The goal is a crystal with a change in volume per atom of 0.40 %, within 0.04 %. The candidates are 10 tantalum-doped crystals that contain molybdenum. We compute them one after another with PBEsol in Quantum ESPRESSO 7.5. For each candidate, the distance to the site's neighbours is known from previous calculations. These values are shown below.

```
candidate	crystal structure	defect	mean distance to neighbours (Å)
W2Mo	I4/mmm	Ta-doped, cell of 27 atoms	2.74
TiMo7	Cmmm	Ta-doped, cell of 32 atoms	2.72
TiMo3	Pm-3n	Ta-doped, cell of 32 atoms	2.91
W3MoO12	P4	Ta-doped, cell of 32 atoms	1.93
Li2ZrMoO6	R3	Ta-doped, cell of 40 atoms	1.99
W3Mo4	R3m	Ta-doped, cell of 28 atoms	2.74
MoO3	ReO3 type	Ta-doped, cell of 32 atoms	1.95
AlRu2Mo	Heusler	Ta-doped, cell of 32 atoms	2.63
WMoO6	Cmcm	Ta-doped, cell of 32 atoms	1.94
MgMoO4	P2/c	Ta-doped, cell of 24 atoms	1.92
```

Earlier results for tantalum-doped crystals that contain molybdenum show that a larger distance to the site's neighbours mostly goes with a smaller change in volume per atom. This trend guides the choice of candidates.

We start with Ta-doped Li2ZrMoO6, which gives 0.49 %. This exceeds the target. The next candidate has a larger distance to the site's neighbours. We choose Ta-doped AlRu2Mo, with 2.63 Å, which yields 0.40 %. This lies within the tolerance, so this crystal is the one looked for.